## Searching crystals of space group C2 for a target band gap

We seek a crystal among 13 crystals of space group C2 with a band gap of 3.622 eV, within 0.200 eV. The band gap is computed for one candidate at a time. The calculations use PBE in CP2K.

The mean nearest-neighbour distances below are taken from earlier calculations, one per candidate.

```
candidate,mean nearest-neighbour distance (Å)
TeSe5,2.473
Al8Cu3Rh,2.522
AlInCu2W4O16,1.886
HfTi2O6,1.835
In3Cu7,2.656
Ti3Pb3S2O2,2.309
ZrTi2O6,1.839
TiNbSi3Ge,2.582
ZrTiSi2Ge2,2.662
ZrWSi2Ge2,2.598
Li4ZrPbO6,2.101
Si3SO8,1.610
TiGe2O6,1.772
```

Among crystals of space group C2, a larger mean nearest-neighbour distance mostly goes with a smaller band gap. Earlier results show this. We use it to pick the next candidate.

The first candidate is AlInCu2W4O16. Its band gap comes out as 0.901 eV. The result lies below the target. So we move to a smaller mean nearest-neighbour distance. TiGe2O6, with 1.772 Å, gives 3.916 eV. A straight line through the last two results puts the target at a mean nearest-neighbour distance of about 1.783 Å. Among those left, HfTi2O6 comes nearest, at 1.835 Å. It gives 3.712 eV. Target reached: HfTi2O6 gives 3.712 eV. In total, three runs were made.